Search over biaxial strain in the (001) plane for a chosen volume per atom of Mg2GeO4 (I-42d)

Using rigid-ion Morse in LAMMPS, I search for the biaxial strain in the (001) plane that gives Mg2GeO4 (I-42d) a volume per atom of 12.23 Å³, with a tolerance of 0.02 Å³. Runs are possible at -3, -1.5, 0, +1.5 and +3 %, and at no settings outside this list.

Starting at 0 %, I get 12.36 Å³.

So far the result has been too high. Stretching a crystal usually gives it more volume, which is why I chose −3 % for the next run. The result was 12.10 Å³.

A straight line through the last two runs reaches the target at about −1.5 %. The nearest available setting is −1.5 %, which gives 12.24 Å³.

This result is close enough to the target of 12.23 Å³, and I end the search after three runs.